The task is to find the pressure at which HfTiPb2O6 (P4/mmm) has a density of 9.14 g/cm³, to within 0.02 g/cm³. The calculations use PBE in GPAW. The calculations can be set up for the following settings and no others: 0, 2, 4 and 8 GPa.

The first run, at 8 GPa, gives 9.43 g/cm³. It is known that pressure raises the density. The value so far is too high, so the next run uses 4 GPa, with a result of 9.24 g/cm³. A straight line through the last two runs reaches the target at about 1.9 GPa. The nearest available setting is 2 GPa, which gives 9.14 g/cm³. The deviation from the target of 9.14 g/cm³ is within the tolerance, so no further runs are needed.